Goal: find the thickness of a film with (100) faces at which the minimum direct gap of ZrSO (P4/nmm) is 1.632 eV, give or take 0.060 eV. The calculations are done with r2SCAN+D3(BJ) in the unnamed plane-wave code. Only a fixed set of settings is available for runs, namely 3.6, 9, 14.4 and 19.9 Å.

The first result, at 3.6 Å, is 2.614 eV.

The first run already used the setting at one end of the range, and the result came out too high. That leaves only the settings on one side, so the next run uses 14.4 Å, which gives 1.630 eV.

That lands within the tolerance, so we are done after two runs.